### Screening crystals of space group Cm for a target volume per atom

The goal is a volume per atom of 17.38 Å³, to within 0.60 Å³, among 14 crystals of space group Cm. Candidates are calculated one after another with MACE-MPA-0 in MACE 0.3.16.

The table gives the known mean atomic mass of every candidate.

<table>
<tr><th>candidate</th><th>mean atomic mass (u)</th></tr>
<tr><td>Mg3PbTe2Se2</td><td>86.7</td></tr>
<tr><td>Mg2GeSe2O2</td><td>44.5</td></tr>
<tr><td>Si3Ge2</td><td>45.9</td></tr>
<tr><td>Si18GeSn</td><td>34.8</td></tr>
<tr><td>Zn4SeS3</td><td>54.6</td></tr>
<tr><td>Y3AlGaN5</td><td>43.3</td></tr>
<tr><td>Ge7SnC4</td><td>56.3</td></tr>
<tr><td>TiAlIn2SbAs3</td><td>81.4</td></tr>
<tr><td>BaSr3Cu4O8</td><td>48.9</td></tr>
<tr><td>Zn2CuO3</td><td>40.4</td></tr>
<tr><td>Ge2SnTe2S</td><td>91.9</td></tr>
<tr><td>Si3Sn2C5</td><td>38.2</td></tr>
<tr><td>ScAl4InN6</td><td>29.3</td></tr>
<tr><td>MgTiSe3</td><td>61.8</td></tr>
</table>

Earlier results for crystals of space group Cm show that those with a higher mean atomic mass mostly have a larger volume per atom. This guides the choice of candidates.

We start with MgTiSe3 and obtain 22.96 Å³. The value exceeds the target, so the next candidate has a lower mean atomic mass. Si3Ge2, at 45.9 u, gives 21.45 Å³. The result is above the target. We move to a lower mean atomic mass and take Si18GeSn (34.8 u), which gives 21.26 Å³. Too high, so next comes a crystal with a lower mean atomic mass: ScAl4InN6, at 29.3 u. It gives 12.07 Å³. After four runs, the search ends without a match. The results so far and the search rule place the wanted mean atomic mass between 29.3 u and 34.8 u, but none of the untried candidates falls in that range. The closest result was that of Si18GeSn, at 21.26 Å³.